Calculations with PET-OMat-S, run in UPET 0.3.1, can tell us at which biaxial strain in the (100) plane the density of Ba4ZrHfTi2O12 (Amm2) comes to 6.43 g/cm³, within a tolerance of 0.02 g/cm³. It helps to keep in mind that the calculations cover just -2, -1, 0, +1 and +2 %, and nothing beyond these settings.

The search opens at -1 %, with a result of 6.53 g/cm³. The value so far is too high. Since stretching a crystal usually lowers its density, the next setting to try is +1 %, on the side this points to. It gives 6.35 g/cm³. Following a straight line through the latest two runs leads to roughly +0.1 %. At 0 %, the closest setting, the value is 6.44 g/cm³. That result lies within the tolerance, and the search ends here, after three runs.